# Finding the shear strain between [110] and [001] that gives BaSnO3 (cubic perovskite) a chosen maximum zone-centre phonon frequency without LO shift

The question is which shear strain between [110] and [001] gives BaSnO3 (cubic perovskite) a maximum zone-centre phonon frequency without LO shift of 590.81 cm⁻¹, with a tolerance of 0.70 cm⁻¹. Runs with PBEsol in CP2K 2026.2 settle it. The calculations cover only the settings 0, +1.5, +3 and +4.5 %.

The search opens with a run at +1.5 %. It yields 582.14 cm⁻¹. Too low a value and only one run leave the direction open. A second calculation at 0 % returns 577.50 cm⁻¹. From a linear estimate through the last two points, the target lies at about +4.3 %. At +4.5 %, the closest available setting, the calculation gives 590.68 cm⁻¹. The value falls within the tolerance, which concludes the search.